Which strain along [010] under uniaxial stress gives RhTe2 (Pnnm) a mean nearest-neighbour distance of 2.6890 Å, allowing 0.0008 Å? The answer comes from calculations with PET-OMat-S, run in UPET. Runs can only be done at -0.5, 0, +0.5 and +1 %. Nothing in between is available.

A first run at 0 % gives a value of 2.6780 Å. So far the result is too low. It is known that stretching a crystal usually moves its atoms apart. This points to +0.5 % as the next setting, and it gives 2.6832 Å. A straight line through the last two runs reaches the target at about +1.06 %. The nearest available setting is +1 %, which gives 2.6890 Å. That is close enough to the target of 2.6890 Å, so the search stops here after three runs.